Target: a formation energy of −0.60 eV/atom, within 0.08 eV/atom. Candidates: 14 crystals that contain silicon. Method: LDA in VASP, one candidate per run. Earlier calculations give the volume per atom of each candidate:

```
candidate,volume per atom (Å³)
WSiSn (Cmcm),16.1
ZrHf4TiSi2O16 (P-4m2),11.4
ZrNb3Si4 (Pmm2),15.7
WSi2 (P6_222),13.2
In2Cd3SiO8 (Cm),12.7
CdSiBi2 (P-4m2),26.4
Ca4SiIBr3 (P-43m),35.1
SiSn (Pnnm),26.5
Mg2SiGeN4 (P2_1),11.0
TaSi (P6_3/mmc),20.1
PdPtIrSi3 (P4mm),13.6
WSi2 (fluorite),16.4
NiPtSi2 (P4mm),12.8
HfSi5N8 (Pm),11.2
```

The choice of the next candidate follows a trend from earlier results for crystals that contain silicon: where the volume per atom is larger, the formation energy is mostly higher as well.

The calculation for ZrNb3Si4 comes first and yields −0.44 eV/atom. Above target, so the next candidate is WSi2 (P6_222), with a smaller volume per atom of 13.2 Å³. It gives −0.36 eV/atom. The result for WSi2 (P6_222) runs against the expected trend. The volume per atom does not fully determine the outcome. Further candidates follow. Since the value is above the target, the search moves to a smaller volume per atom. ZrHf4TiSi2O16, at 11.4 Å³, yields −3.59 eV/atom. The last two results define a straight line that reaches the target at a volume per atom of about 13.1 Å³. The next candidate, NiPtSi2 (12.8 Å³), gives −0.56 eV/atom. The crystal meets the criterion, so no further candidate is needed. Total: four runs.